## Search for the biaxial strain in the (110) plane that gives Si (diamond) a target volume per atom

At which biaxial strain in the (110) plane does Si (diamond) have a volume per atom of 20.532 Å³? A deviation of up to 0.030 Å³ is accepted. The search uses PBEsol calculations run in VASP. Calculations can be performed at 0, +0.75, +1.5 and +2.25 % and at no other setting.

A first run at 0 % gives 20.070 Å³.
The current value is too low. It is known that stretching a crystal usually gives it more volume. The next setting is chosen on that basis. The run uses +1.5 %. It gives 20.524 Å³.
The tolerance is met. The search concludes with two runs in total.